Selection of a crystal by transverse speed of sound from crystals of space group Pm-3m that contain oxygen

Calculations with LDA in SIESTA 5.4.2 were made for one candidate after another, to find among 8 crystals of space group Pm-3m that contain oxygen one with a transverse speed of sound of 5.187 km/s within 0.100 km/s. Values of the mean nearest-neighbour distance, taken from earlier calculations, were available for all candidates and are listed below.

```
candidate	mean nearest-neighbour distance (Å)
Mg3NiO4	2.068
BaMg3O4	2.372
Zn3CdO4	2.176
Mg3CuO4	2.083
Ba3MgO4	2.643
Cd4SO3	2.410
Mg3ZnO4	2.096
Cd4S3O	2.597
```

Since earlier results for crystals of space group Pm-3m that contain oxygen had mostly paired a larger mean nearest-neighbour distance with a lower transverse speed of sound, this relation was used to pick the next candidate.

Mg3NiO4 was calculated first and gave 5.353 km/s.

A result that high called for a larger mean nearest-neighbour distance. The next candidate, Mg3ZnO4, with a mean nearest-neighbour distance of 2.096 Å, gave 5.154 km/s.

With this result, the crystal that had been sought was found after two runs.